Among 13 crystals of three elements, I looked for a band gap of 2.2 eV to within 0.1 eV, calculating one candidate at a time with r2SCAN+D4 in VASP 6.6.1. The structures themselves come from an earlier relaxation with r2SCAN+D3(BJ).

The table gives the mean atomic mass of each candidate, which I knew beforehand:

```
candidate  structure  mean atomic mass (u)
Bi3SbTe6          Cm                   151
AlIn7S8           Cm                    68
Ga8Se7S           Pm                    71
Hg4Se3S           Cm                   134
SiTeS           Ima2                    63
GaInO3        Cmc2_1                    47
In4Se3S           P1                    91
InTeI         P2_1/c                   123
InSbSe3          R3m                    95
LiHO          P4/nmm                     8
Bi4Te3S3        C2/m                   131
Bi4Te3O3         R3m                   127
Al4Se3S         P3m1                    47
```

Earlier results offer a useful hint for crystals of three elements. Those with a higher mean atomic mass mostly have a smaller band gap, so I chose with that in mind.

The search opens with In4Se3S, whose band gap turns out to be 1.4 eV. That is too low, so next comes a crystal with a lower mean atomic mass: AlIn7S8, with 68 u. It gives 1.5 eV. Falling short of the target, I turned to a crystal with a lower mean atomic mass, GaInO3 at 47 u. It gives 2.2 eV. That value is what I was looking for, so the search ends with this crystal.